I searched for the pressure at which the lattice parameter a of PbSb2O6 (R-3m) comes to 10.3840 Å, with a tolerance of 0.0050 Å, running r2SCAN in VASP. Keep in mind that I can only compute at 0, 1.5, 3 and 4.5 GPa.

My first run was at 0 GPa, which gives 10.4197 Å.
So far the value is too high. We know that pressure usually shortens the lattice parameters, so the next setting I tried was 3 GPa. It gave 10.3467 Å.
The straight line through the last two results hits the target around 1.5 GPa. The closest setting is 1.5 GPa, and that gives 10.3821 Å.
This is close enough to 10.3840 Å, so no further runs were needed.

For reference, this is the full list of runs, in the order they were done.

```
pressure (GPa),a (Å)
0,10.4197
3,10.3467
1.5,10.3821
```